Problem: which of 11 crystals that contain tellurium has a formation energy of -1.261 eV/atom, to within 0.020 eV/atom? We calculate the formation energy with SevenNet-l3i5+D3(BJ) in SevenNet, one candidate at a time. Below is the mean atomic mass of each candidate, known before the search starts.

| candidate | structure | mean atomic mass (u) |
|---|---|---|
| MgZn2Cd3Te6 | P3m1 | 104.82 |
| In6TeSe2S3 | Cm | 89.22 |
| Zn3PbTe4 | P-43m | 114.22 |
| BiSbTe3 | P2/m | 142.71 |
| Mg7ZnTeSeS6 | Cm | 39.65 |
| MoTeSe | P-6m2 | 100.84 |
| BiSb2AsTe4S2 | Cm | 110.19 |
| Mg5ZnHg4Te6S4 | Pm | 94.16 |
| InTe | R3m | 121.21 |
| MgCdTe2 | I-42d | 97.98 |
| WTeS | P-3m1 | 114.50 |

Earlier results for crystals that contain tellurium show that those with a higher mean atomic mass mostly have a higher formation energy. We use this to decide which candidate to try next.

The first calculation, for Zn3PbTe4, gives -0.277 eV/atom. The value exceeds the target, so Mg7ZnTeSeS6, with a lower mean atomic mass of 39.65 u, comes next and gives -1.275 eV/atom. We have found the crystal we were looking for, after two runs.